At which biaxial strain in the (10-10) plane does the strain normal to the plane of Co3PdSi4 (R3) come to -1.609 %, within 0.200 %? The question was answered with PET-OMat-S calculations carried out in UPET. Runs are available at -2, -1, +1 and +2 % and at no other settings, which means the setting in question can only be one of these.

Starting at -2 %, the calculation gives 1.980 %. It is known that a crystal that is stretched in a plane usually gets thinner across it. With the current value too high, this pointed the search toward +1 %, and the run there gave -0.890 %. A straight line through the last two runs reaches the target at about +1.8 %, so the nearest available setting, +2 %, is taken next and gives -1.718 %. Since the value is within the tolerance, the search ends at this run, having used three runs in total.